# Screening crystals that contain zinc for a given minimum direct gap

The question is which of 10 crystals that contain zinc has a minimum direct gap within 0.10 eV of 3.41 eV. r2SCANh calculations in VASP are done for one candidate at a time. The calculations used crystal structures relaxed with PBEsol. The table lists the mean atomic mass of the candidates, which is already available.

| candidate | structure | mean atomic mass (u) |
|---|---|---|
| ZnHgSe2 | P3m1 | 106.0 |
| Zn2Pb2TeSe2S | P3m1 | 107.8 |
| Zn2Al3InO8 | R-3m | 32.5 |
| ZnSe | zinc blende | 72.2 |
| ZnHgSe2 | R3m | 106.0 |
| ZnCdO2 | P-4m2 | 52.4 |
| CaZn2N2 | P-3m1 | 39.8 |
| Zn2SeS | P-4m2 | 60.4 |
| MgZnO2 | P-4m2 | 30.4 |
| MgZnSbI | P3m1 | 84.6 |

Among crystals that contain zinc, a higher mean atomic mass has mostly gone together with a smaller minimum direct gap in earlier results, and the choice was made accordingly.

Starting with ZnSe, the calculated minimum direct gap is 2.58 eV.

Since the value is too low, the next candidate should have a lower mean atomic mass. ZnCdO2 (52.4 u) is chosen and gives 1.15 eV.

Contrary to the rule of thumb, ZnCdO2 gives a value further from the target, so mean atomic mass is not the only factor. Since the value is too low, the next candidate should have a lower mean atomic mass. MgZnO2 (30.4 u) is chosen and gives 3.39 eV.

The result matches the target of 3.41 eV, so this is the crystal sought. The search took three runs.